Which of 11 crystals that contain fluorine has a band gap of 1.76 eV, to within 0.20 eV? To answer this, the band gap is calculated with r2SCAN in GPAW for one candidate at a time. The following table lists the candidates together with their known mean atomic mass.

```
candidate,mean atomic mass (u)
RbK2BiF6 (Fm-3m),48.66
K2NaRhF6 (Fm-3m),31.81
KNa2ScF6 (Fm-3m),24.40
MgF2 (Pa-3),20.77
CsBr2F (P4/mmm),77.93
KPtF3 (cubic perovskite),58.23
PbBrF (P4/nmm),102.03
KWN2F (P4/mmm),53.99
Pb2OF2 (Cmmm),93.68
NaPF4 (Cmcm),21.66
CsTlF3 (Fm-3m),78.86
```

Previous results for crystals that contain fluorine indicate that the band gap is mostly smaller where the mean atomic mass is higher. This relation informs the selection.

The search begins with CsBr2F, whose band gap is calculated to be 2.10 eV. Since the value exceeds the target, the next candidate should have a higher mean atomic mass. The choice falls on CsTlF3 (78.86 u), which gives 2.57 eV. Contrary to the rule of thumb, the calculation for CsTlF3 moves the result away from the target, so factors other than the mean atomic mass must play a part. The search continues. Being too high, this value points to a crystal with a higher mean atomic mass. Pb2OF2, with 93.68 u, is calculated next and gives 1.86 eV. This identifies the crystal sought, and the search concludes after three runs.